Using PBE in the unnamed code, we search for the biaxial strain in the (100) plane at which the Fermi velocity of Ti2SiGe (Pmmm) comes to 3.58 ×10⁵ m/s, allowing a deviation of 0.01 ×10⁵ m/s. We can run the calculation only at -2.4, -1.2, 0, +1.2 and +2.4 %.

A first calculation at -2.4 % returns 3.67 ×10⁵ m/s. With the first run at the outermost setting and its value too high, all remaining settings lie on a single side. The calculation therefore continues with -1.2 %, which yields 3.66 ×10⁵ m/s. We continue in the same direction, since the last step does not go far enough, and run at +1.2 %. This gives 3.55 ×10⁵ m/s. The last two runs, joined by a straight line, point to roughly +0.5 %. We choose 0 %, the nearest available setting, and find 3.60 ×10⁵ m/s. No available setting meets the target of 3.58 ×10⁵ m/s. It lies between the results for the neighbouring settings 0 % and +1.2 %, but both miss the tolerance. The search reports 0 % as the closest, with 3.60 ×10⁵ m/s, and a linear interpolation places the target at about +0.5 %.